Here we search 15 crystals that contain palladium for one with a volume per atom of 11.08 Å³, accepting a deviation of 0.30 Å³. The calculations, made one candidate at a time, use PBEsol in the unnamed code. The following table lists the known mean atomic mass of each crystal.

```
candidate    structure  mean atomic mass (u)
Ni3Pd2PtSi3       Amm2                  74.3
Na2PdH2         I4/mmm                  30.9
PdGe             I-4m2                  89.5
AlCuPd2         P4/mmm                  75.8
PdSi2         fluorite                  54.2
Ti3Pd2          I4/mmm                  71.3
InCu4Pd          F-43m                  79.2
Ti4Ni3PdSi4         Pm                  48.9
Fe3CoNiPd           Cm                  65.3
CuAuPd            P2/m                 122.3
CaPd5           P6/mmm                  95.4
Cu2PdH2         I4/mmm                  47.1
In4NiPd         P4/mmm                 104.1
CoPdSi2           P2_1                  55.4
Mn5Pd            P-3m1                  63.5
```

Within crystals that contain palladium, earlier results show that the volume per atom is mostly larger when the mean atomic mass is higher. This observation guides the choice that follows.

Our starting candidate is CuAuPd, whose volume per atom is found to be 14.47 Å³.

We are above the target, so we look for a lower mean atomic mass. The choice falls on CaPd5, with 95.4 u, which gives 17.49 Å³.

The result for CaPd5 has moved away from the target, contrary to the rule of thumb. This shows that the mean atomic mass is not the only factor that matters. Since the value is too high, the next candidate should have a lower mean atomic mass. We take Cu2PdH2 (47.1 u) and find 8.61 Å³.

A straight line through the last two results places the target at a mean atomic mass of about 60.5 u. Of the remaining candidates, Mn5Pd comes nearest, with 63.5 u, and it gives 11.08 Å³.

Since the value lies within the tolerance, this is the crystal we set out to find. In total the search required four runs.